The search covers 9 crystals that contain antimony, with a target longitudinal speed of sound of 3.951 km/s and a tolerance of 0.060 km/s. Calculations are made with MACE-MPA-0 in MACE, one candidate at a time.

Values of volume per atom already calculated for the candidates are collected in the following table.

| candidate | structure | volume per atom (Å³) |
|---|---|---|
| Ga2In3SbAs4 | Imm2 | 28.58 |
| GaB5Sb5As | Cm | 19.33 |
| AlGa5SbAs5 | P3m1 | 24.63 |
| PaSb2 | P4/nmm | 27.31 |
| RhIrSb2Se2 | P2_1 | 20.38 |
| Al4Bi2SbAs | P-4m2 | 29.71 |
| Al2GaSb2As | Cm | 27.50 |
| AlGaInSb2As | C222 | 23.91 |
| AlGa2SbP2 | P3m1 | 23.66 |

For crystals that contain antimony, earlier calculations indicate that the longitudinal speed of sound is mostly lower where the volume per atom is larger. Candidates are selected with this in mind. The first candidate is RhIrSb2Se2, with a longitudinal speed of sound of 4.832 km/s. Too high. A larger volume per atom is chosen next, that of AlGa5SbAs5 (24.63 Å³), which yields 4.558 km/s. Since the value is too high, Al2GaSb2As is calculated next for its larger volume per atom of 27.50 Å³. The result is 4.514 km/s. The result is too high. Al4Bi2SbAs, whose volume per atom is larger at 29.71 Å³, follows and gives 3.915 km/s. The search among the crystals ends here, since this one fulfils the condition.